### Search over biaxial strain in the (0001) plane for a target density of states near the Fermi level of WP (WC type)

Target: a density of states near the Fermi level of 0.416 states/eV per atom for WP (WC type), within 0.006 states/eV per atom. Parameter: biaxial strain in the (0001) plane. Method: PBE in FLEUR. The input structures were relaxed with PBEsol prior to this work. Only the settings -3, -1.5, 0, +1.5 and +3 % can be run.

A first calculation at +3 % yields 0.464 states/eV per atom.

Run 1 was made at an extreme setting. Its result exceeds the target, which leaves the settings on one side as the only candidates. +1.5 % follows and yields 0.415 states/eV per atom.

The deviation from the target is within the tolerance, which ends the search.

Interpolated between the calculated settings, the point at which the value equals 0.416 states/eV per atom lies at about +1.53 %.